Screening crystals of space group I-42d for a target formation energy

Using r2SCAN in VASP, I calculate the formation energy of 12 crystals of space group I-42d one at a time until one reaches −1.421 eV/atom within 0.050 eV/atom.

For each candidate, the volume per atom from earlier calculations is:

```
candidate  volume per atom (Å³)
BeSiN2                      8.3
CdPbAs2                    30.0
InCuSe2                    24.6
MgGeN2                     11.7
TlCuS2                     22.2
Al2GeSe                    23.6
MgGeP2                     22.0
NaBO2                       8.4
B2SeC                       9.9
Be2SeS                     15.8
MgGeAs2                    24.6
ZnCuO2                     11.6
```

The choice follows what earlier results show for crystals of space group I-42d, namely that the formation energy tends to rise with the volume per atom. The first candidate is CdPbAs2, with a formation energy of −0.070 eV/atom. That is too high, so I take a crystal with a smaller volume per atom next: Be2SeS, whose volume per atom is 15.8 Å³. It gives −1.074 eV/atom. A straight line through the last two results puts the target at a volume per atom of about 10.9 Å³. Of the candidates left, ZnCuO2 comes nearest, with 11.6 Å³, and it gives −1.060 eV/atom. The result for ZnCuO2 moved away from the target, against the rule of thumb, so the volume per atom is not all that counts. I continue the search. To bring the result down, we choose a crystal with a smaller volume per atom, BeSiN2 at 8.3 Å³, which gives −1.438 eV/atom. With this crystal the search is complete after four runs.